The mean nearest-neighbour distance of Al2SbAs (R3m) should reach 2.563 Å, within 0.002 Å. The biaxial strain in the (10-10) plane needed for this is found by PBE calculations in VASP. Results can be obtained for 0, +0.8, +1.6 and +2.4 %, but not for intermediate or other settings.

We start at +1.6 % and obtain 2.558 Å. Because stretching a crystal usually moves its atoms apart, a value that is too low points to the next setting, +2.4 %. It gives 2.566 Å. No available setting reaches the target of 2.563 Å within tolerance. The results for the neighbouring settings +1.6 % and +2.4 % bracket it, but neither is close enough. The closest is +2.4 %, with 2.566 Å, and a straight line between the two results reaches the target at about +2.10 %.